### Matching a required volume per atom across crystals that contain tungsten

We sought to identify which of 11 crystals that contain tungsten has a volume per atom of 21.60 Å³, to within 0.60 Å³, by calculating the volume per atom of one candidate at a time with rev-vdW-DF2 in CP2K.

Below, the candidates are listed together with their previously known mean atomic mass.

| candidate | mean atomic mass (u) |
|---|---|
| WO3 (P4/nmm) | 58 |
| WMo2 (Fmmm) | 125 |
| W3SnS8 (Imm2) | 77 |
| WSbBr (P-6m2) | 129 |
| TaWTeSe3 (P3m1) | 122 |
| ReW2MoSe8 (Pm) | 107 |
| NbWTe4 (P-6m2) | 131 |
| AlWB (Cmcm) | 74 |
| WMo3S8 (Cmcm) | 61 |
| WSnTe4 (Pmn2_1) | 135 |
| WC (wurtzite) | 98 |

Earlier data for crystals that contain tungsten suggest that the mean atomic mass and the volume per atom vary together: where the mean atomic mass is higher, the volume per atom is mostly larger as well. The choice of candidates followed this pattern.

NbWTe4 was calculated first, with a volume per atom of 27.10 Å³.

With the result above the target, the search moved to ReW2MoSe8, whose mean atomic mass is lower at 107 u, and obtained 21.49 Å³.

This crystal thus satisfies the target of 21.60 Å³ and concludes the search.